# Search over volume per atom for a given pressure of Zn (Pm-3m)

The question addressed here is at which volume per atom the pressure of Zn (Pm-3m) comes to -1.6 GPa, allowing a deviation of 0.7 GPa. Calculations with PBEsol, run in VASP, are used to answer it. Because runs are possible only at 14.825, 15.451, 15.5, 15.883, 16.173, 16.848 and 17.521 Å³, any setting outside this list lies beyond what the data set can address.

At 15.883 Å³, the starting point, the calculation yields 5.6 GPa. The value so far was too high, and since a smaller volume means a higher pressure, the search moved to 16.848 Å³, which gave 0.4 GPa. Drawing a straight line through the two most recent results puts the target at about 17.219 Å³. The closest setting that can be used is 17.521 Å³, which gives -1.7 GPa. With this the search was complete, since the result is within the tolerance.